For ZnSe (zinc blende), which pressure brings the elastic constant C11 to 100 GPa, within 1 GPa? Each trial is a PBEsol calculation in VASP. The available settings are 0, 1, 2 and 3 GPa. There are no runs at any other setting.

The first calculation, at 2 GPa, yields 97 GPa.

That is too low, and one run does not tell us which way to go. So a second run at 1 GPa: it gives 94 GPa.

Draw a straight line through the last two points: it hits the target near 3.0 GPa. We take 3 GPa, the closest setting, and get 100 GPa.

That is within the tolerance, so the search stops here.